The in-plane stress of AlSiGeO6 (P2) should come to 1.5 GPa, within 0.2 GPa. I searched for the biaxial strain in the (001) plane that does this, using LDA in GPAW 26.7.0. We can only run it at -1.6, -0.8, +0.8 and +1.6 %.

The first run, at +0.8 %, gave 0.8 GPa. The value is too low. From physics, more stretching needs more tensile stress. So the next run uses +1.6 %. The result is 1.6 GPa. So +1.6 % does it, with 1.6 GPa. In total I needed two runs. Between the runs, an interpolation puts exactly 1.5 GPa near +1.500 %.